**Screening crystals that contain lithium for a target shear modulus**

Among 11 crystals that contain lithium, one with a shear modulus of 22 GPa, within 2 GPa, is sought. The shear modulus is obtained with LDA in SIESTA, one candidate per run. The following values of the volume per atom come from earlier calculations on the candidates.

\begin{tabular}{lr}
\hline
candidate & volume per atom (Å³) \\
\hline
LiYCu4 (F-43m) & 13.93 \\
Li3BrCl2 (I4/mmm) & 16.77 \\
Na7LiS4 (P-43m) & 21.17 \\
Li3ICl2 (I4/mmm) & 19.16 \\
Li12Bi3Sb (Pm-3m) & 17.39 \\
NaLi2Sb (P6\_3mc) & 21.56 \\
LiScS2 (P-6m2) & 19.89 \\
LiBiO3 (R-3c) & 12.02 \\
LiMgPtSn (F-43m) & 16.25 \\
LiTaNbAgO6 (R3) & 11.10 \\
Na2Li2SeS (R3m) & 20.05 \\
\hline
\end{tabular}

The candidates are crystals that contain lithium. For such crystals that contain lithium, earlier results link a larger volume per atom with a lower shear modulus in most cases. The choice relies on this link.

Na7LiS4 is calculated first and gives 19 GPa. The result is too low, so the next candidate has a smaller volume per atom: Na2Li2SeS, at 20.05 Å³. It gives 16 GPa. For Na2Li2SeS, the result departs from the rule of thumb and moves away from the target. Factors besides volume per atom play a role here. The search proceeds. Since the value is below the target, a crystal with a smaller volume per atom is chosen next. This is Li3ICl2 (19.16 Å³), which gives 21 GPa. The result matches the target of 22 GPa within the tolerance, so this crystal is the one sought.